Of 9 crystals of space group I-4m2, the one whose band gap equals 6.6 eV to within 0.2 eV is to be identified. Calculations are done singly, with HSE06 using VASP 6.6.1. The structures used here are those obtained from a relaxation with PBE. The following table gives the known mean atomic mass of each candidate.

<table>
<tr><th>candidate</th><th>mean atomic mass (u)</th></tr>
<tr><td>Si2Ge</td><td>42.93</td></tr>
<tr><td>Zn5TeSe4</td><td>77.04</td></tr>
<tr><td>Hg5TeSe4</td><td>144.64</td></tr>
<tr><td>LaTaSi2O8</td><td>42.00</td></tr>
<tr><td>ZrHfSi2O8</td><td>37.82</td></tr>
<tr><td>ScGeSbTe4</td><td>107.11</td></tr>
<tr><td>WGeO4</td><td>53.41</td></tr>
<tr><td>Cd5TeSe4</td><td>100.55</td></tr>
<tr><td>Zn4CdS5</td><td>53.42</td></tr>
</table>

The choice is guided by a trend seen in earlier results for crystals of space group I-4m2: where the mean atomic mass is higher, the band gap is mostly smaller.

Starting with Hg5TeSe4, the result was 0.0 eV. As the value is too low, the search moved to a lower mean atomic mass, choosing ZrHfSi2O8 (37.82 u). The calculation gave 6.5 eV. The target is reached with ZrHfSi2O8, at 6.5 eV, after two runs.